At what shear strain between [001] and [110] does the minimum direct gap of CaSe (rock salt) come to 2.85 eV, within a tolerance of 0.01 eV? This is settled by calculations at the PBE+D3(BJ) level in GPAW. Calculations are, however, available only at 0, +1.12, +2.25 and +3.38 %, so the answer must be drawn from these settings alone.

At +2.25 %, the calculation yields 2.89 eV.

The result lies above the target, but one run cannot indicate the direction to move. A second run at +3.38 % gives 2.85 eV.

With the target met to within the tolerance, nothing further is required.